Target: lattice parameter c of WS2 (P6_3/mmc) equal to 12.118 Å (tolerance 0.020 Å). Varied: pressure. Method: MACE-MPA-0+D3(BJ), MACE. Runs exist for 0, 1, 2 and 3 GPa only. Other settings are not covered.

At 0 GPa, the first calculation yields 12.547 Å. The current value is too high. Since pressure usually shortens the lattice parameters, the next setting is 2 GPa, which gives 12.218 Å. From the last two points, a straight line predicts the target at about 2.6 GPa. Running at 3 GPa, the nearest available value, gives 12.111 Å. The result matches 12.118 Å within the tolerance. The search ends after three runs.